Which of 11 crystals of two elements has a mean nearest-neighbour distance of 2.2489 Å, within 0.0500 Å? To answer this, the candidates are calculated one at a time with PBE+D3 in GPAW. The mean atomic mass is already known for all candidates. It is given in the table below.

```json
[
  {"candidate": "InS", "structure": "P6_3/mmc", "mean atomic mass (u)": 73.44},
  {"candidate": "AsI3", "structure": "R-3", "mean atomic mass (u)": 113.91},
  {"candidate": "InP", "structure": "zinc blende", "mean atomic mass (u)": 72.90},
  {"candidate": "CaHg", "structure": "CsCl type", "mean atomic mass (u)": 120.33},
  {"candidate": "MgO", "structure": "zinc blende", "mean atomic mass (u)": 20.15},
  {"candidate": "CdTe", "structure": "rock salt", "mean atomic mass (u)": 120.00},
  {"candidate": "SnS2", "structure": "CdI2 type", "mean atomic mass (u)": 60.94},
  {"candidate": "BaS", "structure": "NiAs type", "mean atomic mass (u)": 84.70},
  {"candidate": "MgF2", "structure": "rutile", "mean atomic mass (u)": 20.77},
  {"candidate": "BaSn", "structure": "Cmcm", "mean atomic mass (u)": 128.02},
  {"candidate": "AlP", "structure": "wurtzite", "mean atomic mass (u)": 28.98}
]
```

Earlier work on crystals of two elements gives a rule. A higher mean atomic mass mostly means a larger mean nearest-neighbour distance. The search follows this rule.

The first candidate is AlP. Its mean nearest-neighbour distance comes out as 2.3718 Å.

This is too high. So the next candidate should have a lower mean atomic mass. It is MgO, with a mean atomic mass of 20.15 u. It gives 1.9870 Å.

A straight line through the last two results puts the target at a mean atomic mass of about 26.16 u. Of the candidates left, MgF2 comes nearest, at 20.77 u. It gives 1.9999 Å.

The search ended without a match. From the results so far and the search rule, the wanted crystal should have a mean atomic mass between 20.77 u and 28.98 u. None of the untried candidates lies in that range. The closest result was that of AlP, with 2.3718 Å.